Which of 9 crystals that contain oxygen has a density of 7.491 g/cm³, within 0.200 g/cm³? The density is computed one candidate at a time with PBEsol in the unnamed code.

Each candidate's mean atomic mass is known in advance:

```
candidate    structure  mean atomic mass (u)
Ba2CaTeO6        Fm-3m                 53.83
Sr2Ca2BiSbO       I4mm                 86.02
BaCaWPbO6          I-4                 66.44
SiO2          P4_2/mnm                 20.03
CuWO4             P2/c                 51.90
Cd2Ag3BiO6        C2/m                 71.12
Ca6SiGeO2       P4/mmm                 37.32
Lu3Sb5O12        I-43m                 66.28
Ga3AsP2O12          C2                 29.89
```

Going by past results for crystals that contain oxygen, those with a higher mean atomic mass mostly show a higher density, and the candidate is chosen accordingly.

First up: Ga3AsP2O12, giving 3.746 g/cm³. Too low. A higher mean atomic mass should help, so the next candidate is Cd2Ag3BiO6, with a mean atomic mass of 71.12 u. It gives 7.603 g/cm³. It matches 7.491 g/cm³, which ends the search after two runs.